### Finding the biaxial strain in the (11-20) plane at which GaN (wurtzite) reaches a target mean nearest-neighbour distance

The aim is the biaxial strain in the (11-20) plane at which GaN (wurtzite) has a mean nearest-neighbour distance of 1.954 Å, to within 0.001 Å. Calculations use Tersoff in LAMMPS 22 Jul 2025. The choice is limited to 0, +1.2, +2.4 and +3.6 %, since calculations are possible at these settings and at no others.

The first run, at 0 %, gives 1.948 Å. It is known that stretching a crystal usually moves its atoms apart. Because the current value is too low, the next run used +2.4 % and obtained 1.961 Å. A straight line through the last two runs reaches the target at about +1.1 %. The nearest available setting, +1.2 %, gives 1.954 Å. That result is within the tolerance, and the search stops after three runs.